## Search for a specified band gap among crystals of space group Pm that contain nitrogen

Among 11 crystals of space group Pm that contain nitrogen, a crystal with a band gap of 2.775 eV within 0.100 eV is sought. The band gap is obtained for one candidate after another from PBE calculations in VASP.

The table below lists the known mean atomic mass for each candidate.

| candidate | mean atomic mass (u) |
|---|---|
| Sc4AlGa3N8 | 33.0 |
| Nb3AlGa2N8 | 39.8 |
| Y3Sc4AlN8 | 36.6 |
| Nb4CN3 | 53.2 |
| YGa2BN4 | 36.9 |
| Al3InAsPN2 | 41.2 |
| HfTiCN | 63.1 |
| ScIn3N4 | 55.7 |
| AlIn7N8 | 58.9 |
| Ge2SiN4 | 32.8 |
| Ga3SbN4 | 48.4 |

The selection relies on a trend seen in earlier results for crystals of space group Pm that contain nitrogen: those with a higher mean atomic mass mostly have a smaller band gap.

1. A first calculation, for Nb3AlGa2N8, gives 1.603 eV.
2. To raise the result, the next crystal has a lower mean atomic mass: Ge2SiN4, at 32.8 u. Its calculation gives 2.706 eV.

The search is therefore complete, with this crystal as the result after two runs.